# How the biaxial strain in the (010) plane is chosen to give Cu8SbAs3 (Amm2) a wanted mean nearest-neighbour distance

The task is to find the biaxial strain in the (010) plane at which Cu8SbAs3 (Amm2) has a mean nearest-neighbour distance of 2.466 Å, within 0.001 Å. For this, calculations are made with PET-OMAD-S in UPET. For this question, the settings at which runs can be carried out are -1, -0.5, 0, +0.5 and +1 %, and no others.

To begin with, a calculation is made at 0 %. It gives 2.471 Å.

So far the result is too high. It is known that stretching a crystal usually moves its atoms apart. Accordingly, -1 % is tried next, and 2.455 Å is obtained.

A straight line through the last two runs reaches the target at about -0.31 %. The nearest setting available is -0.5 %, where 2.464 Å is obtained.

No available setting gives a result within the tolerance. The target, 2.466 Å, falls between the results of -0.5 % and 0 %, which are adjacent settings. Of these, -0.5 % comes closest, with 2.464 Å. If a straight line is drawn between the two results, it meets the target at roughly -0.36 %.